Setting pressure for a target lattice parameter c in NiCu2Se3 (P-6m2)

This entry seeks the pressure at which NiCu2Se3 (P-6m2) has a lattice parameter c of 16.8045 Å. A deviation of 0.0300 Å is accepted. The runs use PBE in VASP. Only the settings 0, 1.5, 3, 4.5 and 6 GPa are available for runs.

At 1.5 GPa the result is 17.2070 Å.
The value so far is too high. It is known that pressure usually shortens the lattice parameters. The next setting is chosen on the side this points to. That setting is 3 GPa. It gives 17.0675 Å.
A linear estimate from the last two runs puts the target near 5.8 GPa. The run is made at 6 GPa, the closest setting. The result is 16.8128 Å.
This lies within the tolerance, and the search ends.